Finding a crystal with a chosen transverse speed of sound among crystals that contain arsenic

Among 10 crystals that contain arsenic, one with a transverse speed of sound of 3.031 km/s is wanted. Results within 0.060 km/s count as a match. The transverse speed of sound comes from PET-OMat-S calculations in UPET 0.3.1, done for one candidate after another.

For each candidate, the volume per atom is already known from earlier work. The table shows these values.

```
candidate            volume per atom (Å³)
AlIn4Sb4As (Imm2)                  33.760
YGaInAs3 (C2/m)                    23.137
Al4Ga3As2N5 (R3m)                  14.065
Mn2Co2SbAs (P-4m2)                 15.155
Ga4In4Sb5As3 (Pmm2)                30.661
TaNbAsP (Cm)                       16.878
Al4As3N (Pmm2)                     19.472
ZnInAsSe (R3m)                     26.894
AlInAsP (P3m1)                     24.923
LaZn2GaAs (P4/nmm)                 20.563
```

The choice of candidate follows earlier results. For crystals that contain arsenic, the transverse speed of sound mostly falls as the volume per atom rises.

The first candidate is AlInAsP. Its transverse speed of sound comes out as 2.813 km/s.

This is too low. The next choice is YGaInAs3, which has a smaller volume per atom of 23.137 Å³. Its result is 1.876 km/s.

For YGaInAs3, the value went further from the target. This does not fit the rule of thumb. The volume per atom alone does not decide the result. I continued the search. Since the value is too low, the search moves to a smaller volume per atom. The next candidate is Mn2Co2SbAs, with 15.155 Å³. It gives 2.702 km/s.

The value lies below the target. A crystal with a smaller volume per atom is therefore next. This is Al4Ga3As2N5, at 14.065 Å³. The result is 3.038 km/s.

This crystal meets the target. No further candidates need to be checked.